Below, 8 calcium-doped crystals are examined one at a time until one has a change in volume per atom within 0.060 % of -0.524 %. Each change in volume per atom is calculated with PBEsol in VASP. The table below lists the distance to the site's neighbours of each candidate, taken from earlier calculations.

| candidate | crystal structure | defect | mean distance to neighbours (Å) |
|---|---|---|---|
| Y3Sc2InN6 | P2/m | Ca-doped, cell of 24 atoms | 2.455 |
| YC2 | I4/mmm | Ca-doped, cell of 24 atoms | 2.642 |
| YCo4B | P6/mmm | Ca-doped, cell of 36 atoms | 3.078 |
| YH3O3 | P6_3 | Ca-doped, cell of 28 atoms | 2.496 |
| Y2TaNbO8 | C2 | Ca-doped, cell of 24 atoms | 2.405 |
| SrH2 | Pnma | Ca-doped, cell of 24 atoms | 2.479 |
| NdMn2Si2 | I4/mmm | Ca-doped, cell of 25 atoms | 3.138 |
| LaIr2 | cubic Laves | Ca-doped, cell of 24 atoms | 3.178 |

In earlier results for calcium-doped crystals, the change in volume per atom was mostly smaller when the distance to the site's neighbours was larger. The next candidate is chosen with this in mind.

The first candidate is Ca-doped Y3Sc2InN6, whose change in volume per atom comes out at 2.023 %. The value is too high, which points to a larger distance to the site's neighbours. The next choice, Ca-doped NdMn2Si2 at 3.138 Å, yields -0.106 %. The result lies above the target, so the search moves to a larger distance to the site's neighbours. Ca-doped LaIr2, at 3.178 Å, gives -0.557 %. The search therefore ends with this crystal.